# Searching films that contain niobium for a chosen density of states near the Fermi level

Which of 15 films that contain niobium has a density of states near the Fermi level of 0.85 states/eV per atom, within 0.03 states/eV per atom? To answer this, we calculate the density of states near the Fermi level with r2SCAN in the unnamed plane-wave code, one candidate at a time. Earlier calculations already give the mean nearest-neighbour distance of each candidate, as listed in the table below.

\begin{tabular}{lrrr}
\hline
candidate & crystal structure & film & mean nearest-neighbour distance (Å) \\
\hline
Zr3NbC2N2(11-20) & R-3m & 6.4 Å & 2.1431 \\
NbO(110) & Pm-3m & 10.9 Å & 2.0687 \\
TaNb3Ru4(010) & – & 12 Å, Nb at the surface & 2.6287 \\
Ta6Nb(11-20) & R-3 & 12.3 Å & 2.7548 \\
Nb8In(110) & I4/mmm & 20.8 Å & 2.8115 \\
TaNb2CN2(010) & Imm2 & 8.8 Å & 2.1395 \\
NbAl3(100) & I4/mmm & 3.8 Å & 2.6425 \\
NbMoN2(11-20) & P3m1 & 4.4 Å & 2.0572 \\
NbW2CN2(100) & C2 & 9.1 Å & 2.1098 \\
TiNbAlC(11-20) & P-6m2 & 6.1 Å & 2.2202 \\
TaNb2N3(11-20) & P-6m2 & 5.9 Å & 2.1058 \\
Nb2AsP(010) & Imm2 & 6.9 Å & 2.5054 \\
Nb2W(001) & I4/mmm & 14.6 Å & 2.7587 \\
Nb5W2(100) & I4/mmm & 8.0 Å & 2.7045 \\
NbWSi2C4(11-20) & P3m1 & 4.7 Å & 1.8905 \\
\hline
\end{tabular}

Since earlier results for films that contain niobium show that a larger mean nearest-neighbour distance mostly goes with a higher density of states near the Fermi level, we can use the mean nearest-neighbour distance to guide the choice. For the first candidate, NbWSi2C4(11-20), the density of states near the Fermi level is 0.20 states/eV per atom. That is too low, so the next candidate should have a larger mean nearest-neighbour distance: TaNb3Ru4(010), at 2.6287 Å. It gives 0.81 states/eV per atom. A straight line through the last two results puts the target at a mean nearest-neighbour distance of about 2.6771 Å. Of the remaining candidates, Nb5W2(100) comes nearest, with 2.7045 Å, and gives 0.92 states/eV per atom. Joining the last two results with a straight line points to a mean nearest-neighbour distance near 2.6563 Å. The closest remaining candidate is NbAl3(100), at 2.6425 Å, which yields 0.85 states/eV per atom. This crystal therefore meets the target, and the search stops after four runs.